To find out which strain along [001] under uniaxial stress brought the volume per atom of Hf2GeN4 (I-42d) to 12.53 Å³ (within 0.02 Å³), I did a series of calculations in the unnamed code with HSE06. The set of settings open to calculation was -2.4, -1.2, 0, +1.2 and +2.4 %, and nothing else.

Starting at 0 %, I got 12.70 Å³.
With the result too high, I used the fact that stretching a crystal usually gives it more volume to pick the side of the next step. -2.4 % gave 12.54 Å³.
The result was within the tolerance, which ended the search after two runs.